**Selecting among crystals that contain fluorine by minimum direct gap**

Among 9 crystals that contain fluorine, one is sought whose minimum direct gap is 2.5 eV, within 0.2 eV. Each candidate is calculated in turn, using PW91 in GPAW.

Below, the formation energy of each candidate is given. All values stem from earlier calculations.

```
candidate  structure  formation energy (eV/atom)
Na2YTe2F        Cmmm                      -1.702
SrPbF4        P4/mmm                      -3.173
SrCdF4        P4/mmm                      -3.053
LaYF6           P2/m                      -4.119
BaSrF4          R-3m                      -3.918
CaF2          rutile                      -3.918
Na2ScTe2F       Cmmm                      -1.553
SrZnF4        P4/mmm                      -2.977
SrPbF4          R-3m                      -3.173
```

For crystals that contain fluorine, a higher formation energy mostly goes with a smaller minimum direct gap. The search uses this as a guide.

SrPbF4 (P4/mmm) is the first candidate. Its minimum direct gap is 4.9 eV.

The value is too high. So the search moves to a higher formation energy. The next candidate is Na2YTe2F (-1.702 eV/atom), which gives 1.3 eV.

This falls short of the target. The next crystal, SrZnF4, has a lower formation energy of -2.977 eV/atom. Its result is 4.1 eV.

No crystal met the target. The search rule and the computed values together suggest a formation energy of -2.977 eV/atom to -1.702 eV/atom. Every untried candidate lies outside this range. In total, three runs were made. The closest result was 1.3 eV, obtained for Na2YTe2F.